**Matching a target band gap within films with (010) faces**

The study searches 11 films with (010) faces for one with a band gap of 1.315 eV, within 0.100 eV. We compute the band gap for one candidate after another, using PBE in Quantum ESPRESSO 7.5. Earlier calculations give the mean nearest-neighbour distance of each candidate, as the table lists.

\begin{tabular}{lrrr}
\hline
candidate & crystal structure & film & mean nearest-neighbour distance (Å) \\
\hline
ZrO2(010) & P2\_1/c & 5.2 Å & 1.9818 \\
TaTlS3(010) & Pnma & 5.3 Å & 2.3922 \\
SiGeO4(010) & Pc & 21.4 Å & 1.6611 \\
TiO2(010) & Pbca & 13.9 Å & 1.8776 \\
GeSn(010) & Fmmm & 10.9 Å & 2.7473 \\
HfTa2V2C5(010) & Imm2 & 8.8 Å & 2.1071 \\
Al2GaInP4(010) & Cm & 7.9 Å & 2.3773 \\
AlGaIn2N4(010) & Cm & 5.0 Å & 1.9425 \\
TeO2(010) & P2\_12\_12\_1 & 7.7 Å & 1.8897 \\
Pd2Pt4Ge3(010) & Amm2 & 5.8 Å & 2.5077 \\
NbW2Mo2(010) & Cm & 9.0 Å & 2.6788 \\
\hline
\end{tabular}

Earlier work on films with (010) faces shows the band gap mostly falling as the mean nearest-neighbour distance rises, so candidates with a larger mean nearest-neighbour distance are expected to have a smaller band gap.

1. The search starts with TeO2(010) and yields 3.015 eV.
2. Too high. The next candidate, TaTlS3(010), has a larger mean nearest-neighbour distance (2.3922 Å) and yields 1.328 eV.

With this result the search finds its crystal and stops after two runs.